The task is to find, among 13 crystals that contain carbon, one with a formation energy of −0.9053 eV/atom within 0.0600 eV/atom. Candidates are calculated one after another using PBE in CP2K 2026.2.

The table below lists the volume per atom of every candidate, taken from earlier calculations.

```
candidate           volume per atom (Å³)
Si7Sn3C2 (P3m1)                   21.675
Si7Sn2C3 (Cm)                     16.064
SiSnC2 (P6_3mc)                   13.412
HfTiC2 (P-6m2)                    11.272
Nb3CN2 (C2/m)                     11.095
TaV2C3 (P-6m2)                    11.569
HfTi3CN3 (R3m)                    10.272
Ta3AlC2 (P6_3/mmc)                13.273
Si3Ge4Pb2C (R3m)                  23.440
Sc2AlC2 (I4/mmm)                  13.764
Ti3AlC (Pm-3m)                    14.627
Si3Ge3SnC (Cm)                    20.338
NbSi4SnC4 (Imm2)                  13.529
```

Previous work on crystals that contain carbon shows that a larger volume per atom mostly comes with a higher formation energy, which gives us a sensible order in which to try the candidates.

The search begins with Ta3AlC2, for which the result is −0.6764 eV/atom.

Too high. A smaller volume per atom should help, so HfTiC2 is next, with a volume per atom of 11.272 Å³. It gives −0.8135 eV/atom.

Since the value is too high, we try Nb3CN2, whose volume per atom is smaller at 11.095 Å³. The result is −0.8849 eV/atom.

That matches the target of −0.9053 eV/atom within the tolerance, and the search is complete after three runs.